## The mean nearest-neighbour distance of Sb2O5 (P2_1/c) as a function of biaxial strain in the (100) plane, with a search for a target value

The question is which biaxial strain in the (100) plane brings the mean nearest-neighbour distance of Sb2O5 (P2_1/c) to 1.9324 Å within 0.0010 Å. I calculate this with PET-MAD-S 1.6 in UPET 0.3.1. I can give results for -1.6, -0.8, 0, +0.8 and +1.6 % only, since these are the settings at which runs are possible.

The first run, at 0 %, gives 1.9434 Å. So far the result is too high, and stretching a crystal usually moves its atoms apart. I therefore tried −0.8 % next and got 1.9377 Å. The last two runs, joined by a straight line, point to about −1.54 %. I take −1.6 % as the nearest setting and obtain 1.9324 Å. With this, the search is done. The result is within the tolerance, and it took three runs.

The following table gives every run from the steps above, listed in the order I ran them.

| strain (%) | mean nearest-neighbour distance (Å) |
|---|---|
| 0 | 1.9434 |
| −0.8 | 1.9377 |
| −1.6 | 1.9324 |